To find the strain along [100] under uniaxial stress at which AlGaInN3 (Cm) has a band gap of 1.12 eV (within 0.01 eV), I ran a series of PBE calculations in VASP 6.6.1. Calculations can only be run at the following settings: 0, +1, +2 and +3 %.

At 0 %, the calculation gives 1.16 eV. With the first run at the end of the available range giving a value that is too high, all remaining settings lie on one side of it. Of these, +2 % is tried next and gives 1.06 eV. Drawing a straight line through the two most recent points puts the target near +0.8 %, so the next run is at +1 %, the closest setting available, and it yields 1.12 eV. This agrees with 1.12 eV within the tolerance, so no further runs are needed.

For completeness, the runs are listed here in the order in which they were done.

```
strain (%)	band gap (eV)
0	1.16
2	1.06
1	1.12
```